The task is to find the share of O replaced by S at which LiO (P6_3/mmc) has a mean nearest-neighbour distance of 1.796 Å. A deviation of 0.030 Å is allowed. Each run is a calculation with PBEsol, done in SIESTA. Calculations are available only at 0, 25, 50, 75 and 100 %.

First, a run at 25 %. This gives 1.921 Å.

The value exceeds the target. A second point is needed to see the trend. At 0 % we get 1.801 Å. This is within the tolerance, so the search ends.